### Reaching a target strain normal to the plane in SiC (zinc blende) by adjusting the biaxial strain in the (111) plane

We seek the biaxial strain in the (111) plane at which SiC (zinc blende) has a strain normal to the plane of 0.41 %, to within 0.04 %. The answer comes from PBE calculations run in VASP 6.6.1. No settings other than -2, -1, +1 and +2 % can be run.

A first run at +1 % gives -0.19 %. So far the value is too low. The relevant fact is that a crystal that is stretched in a plane usually gets thinner across it. Accordingly, -1 % is tried next. Its result is 0.20 %.

A straight line through the last two runs reaches the target at about -2.1 %. The nearest available setting is -2 %, which gives 0.41 %. This lies within the tolerance of the target, and the search ends.